**What pressure gives Co4Ni5Cu3 (Pmm2) the change in volume per atom we want?**

We want the pressure at which Co4Ni5Cu3 (Pmm2) has a change in volume per atom of -3.2 %, to within 0.4 %, and we find it with PBEsol calculations in VASP 6.6.1. Runs are possible at 5, 10, 15 and 20 GPa, and at no other settings.

The first run, at 15 GPa, gives -5.9 %. Since the result falls short and one run says nothing about the direction, we try 10 GPa, which gives -4.1 %.

The step was in the right direction but too short, so we go on to 5 GPa and get -2.2 %. The search ends without a match. Settings 5 GPa and 10 GPa sit next to each other and bracket the target of -3.2 %, but both results miss it by more than the tolerance. Of the two, 10 GPa comes closer, with -4.1 %. Drawing a straight line between them puts the target at roughly 7.6 GPa.

The following table gathers the runs from start to finish, in the order they were made.

| pressure (GPa) | change in volume (%) |
|---|---|
| 15 | -5.9 |
| 10 | -4.1 |
| 5 | -2.2 |